The task was to find which of 10 crystals of three elements had an effective electron mass of 2.836 mₑ, within 0.100 mₑ. The effective electron mass was calculated with SCAN in VASP for one candidate at a time. The following table gives the band gap of the candidates, which had been calculated earlier.

```
candidate         structure  band gap (eV)
TiSiO4                 Cmmm          1.447
CaWO4                I4_1/a          4.479
In6TeO12                R-3          1.788
ZnBeS2                P-4m2          3.504
AlInAs2               P-4m2          1.079
Al4As3P               P-43m          1.649
KAgI2                 P-3m1          2.755
BeWO4                 F-43m          5.129
Ca2PI                  P3m1          2.382
CsGeBr3    cubic perovskite          0.625
```

Among crystals of three elements, a larger band gap had mostly come with a larger effective electron mass in earlier results, so this trend was followed when picking candidates.

The first candidate was In6TeO12, with a calculated effective electron mass of 0.202 mₑ.

The value was too low. The next candidate therefore had a larger band gap: BeWO4, with 5.129 eV, which gave 2.811 mₑ.

This identified the crystal that had been sought, so no more candidates were checked.